Among 14 crystals that contain gallium, I searched for one with a band gap within 0.1 eV of 2.6 eV, calculating the candidates one at a time with HSE06@PBE in GPAW. The crystal structures come from an earlier relaxation with PBE. The mean atomic mass of each candidate is already known and is listed below.

```
candidate     structure  mean atomic mass (u)
Ga2In2SeS3           Pm                  68.0
Ga2In4AsP5           Pm                  69.0
Al4GaSb5            I-4                  78.6
Ga3InO6              Pc                  42.0
ZnAl2Ga2CdO8       C2/m                  35.7
Al4GaIn2As6P         Cm                  63.4
YGaAs2             P3m1                  77.1
MgGa2O4            Imma                  32.5
AlGa3P4            Pmm2                  45.0
AlGa4InN6            Cm                  42.1
Al5GaN6             R32                  24.1
Zn2Al3GaO8           Cm                  29.2
GaAlN2         I4_1/amd                  31.2
GaInO3             R-3c                  46.5
```

For crystals that contain gallium, earlier results indicate that a higher mean atomic mass mostly goes with a smaller value of band gap, and I chose the candidates with this in mind.

My first calculation was for AlGa3P4. The result is 2.3 eV. That is too low, so I turned next to a crystal with a lower mean atomic mass: Ga3InO6, whose mean atomic mass is 42.0 u. It gives 3.1 eV. The result lies above the target, so the next candidate was AlGa4InN6, with a higher mean atomic mass of 42.1 u. Its result is 2.7 eV. This is the crystal sought, with a value that matches 2.6 eV within the tolerance.